# Determination of the biaxial strain in the (001) plane at which Ga3Fe (P4_2/mnm) reaches a target volume per atom

Target: volume per atom of Ga3Fe (P4_2/mnm) equal to 15.758 Å³, tolerance 0.030 Å³. Variable: biaxial strain in the (001) plane. Method: r2SCAN. Program: GPAW 26.7.0. Runs are available only at the following settings: -1.2, 0, +1.2 and +2.4 %.

First run: setting 0 %, result 15.600 Å³. Because stretching a crystal usually gives it more volume, and the value obtained so far is too low, the search moves to +1.2 %. This run gives 15.778 Å³. The search is terminated: the tolerance is satisfied after two runs. Interpolating between the calculated points, 15.758 Å³ corresponds to a setting of about +1.07 %.